Screening crystals that contain indium for a target value of the minimum direct gap

Among 11 crystals that contain indium, one is sought whose minimum direct gap equals 0.86 eV within 0.03 eV. The candidates are calculated one after the other with r2SCAN+D3(BJ) in VASP. The crystal structures had been relaxed with PBE+D3(BJ) before these calculations. The following table gives the mean atomic mass of all candidates, as known beforehand.

```
candidate	structure	mean atomic mass (u)
InTe	R3m	121.2
AlInCdS4	R3m	54.6
InS	P-6m2	73.4
Ga3InSe2S2	P3m1	68.3
GaIn3Se3S	P3m1	85.4
Ga3InSe3S	P3m1	74.1
AlGaIn4Se3S3	Cm	74.1
In4TeSeS2	P3m1	91.2
In2PCl	R3m	74.0
Al2Ga5InSe8	P3m1	71.8
Ga4In4Se5S3	P3m1	76.8
```

Among crystals that contain indium, the minimum direct gap has in earlier results mostly fallen as the mean atomic mass rises, and the search is guided accordingly.

The first candidate is Ga3InSe3S, whose minimum direct gap comes out as 1.23 eV.

Since the value is too high, a candidate with a higher mean atomic mass is chosen, namely In4TeSeS2 (91.2 u). The calculation gives 0.53 eV.

A straight line through the last two results puts the target at a mean atomic mass of about 83.1 u. Of the crystals left, GaIn3Se3S comes nearest, with 85.4 u. It gives 0.87 eV.

As this agrees with the target value of 0.86 eV within the tolerance, this crystal is the one sought.